The aim is to find, among 12 point defects in crystals that contain arsenic, one with a change in volume per atom of −1.7 % (tolerance 0.1 %). Each candidate is calculated in turn with PBE in VASP.

The table lists the distance to the site's neighbours of each candidate, taken from earlier calculations.

| candidate | crystal structure | defect | mean distance to neighbours (Å) |
|---|---|---|---|
| GaInAsP | Pmm2 | Zn-doped, cell of 32 atoms | 2.44 |
| Al4Ga4Sb5As3 | Cm | Hg-doped, cell of 32 atoms | 2.73 |
| In4As3P | Cm | 8.33% Si | 2.61 |
| Al3In2SbAs4 | R3m | Se-doped, cell of 30 atoms | 2.65 |
| Nb6AsP5 | Cm | Zr-doped, cell of 36 atoms | 2.62 |
| Ga2In2As3P | R3m | Se-doped, cell of 32 atoms | 2.70 |
| In4SbAs2P | R3m | Si-doped, cell of 32 atoms | 2.60 |
| Ta3Nb3As2P4 | Cm | 11.1% Hf | 2.61 |
| In5Sb4As | I-4m2 | 10% Ti | 2.72 |
| AlNi2As | Pmn2_1 | 25% Zn, −0.8% biaxial strain in the (001) plane | 2.57 |
| Al4In4SbAs7 | Pm | Se-doped, cell of 32 atoms | 2.72 |
| BaCr2As2 | I4/mmm | Cs-doped, cell of 25 atoms | 3.47 |

Earlier results show that, for point defects in crystals that contain arsenic, the change in volume per atom is mostly larger when the distance to the site's neighbours is larger. This guides which candidate comes next.

1. First up is Hg-doped Al4Ga4Sb5As3: 0.8 %.
2. Above the target, hence Zn-doped GaInAsP next, whose distance to the site's neighbours of 2.44 Å is smaller. Result: −1.7 %.

That is within tolerance. This crystal is the one looked for, and the search ends.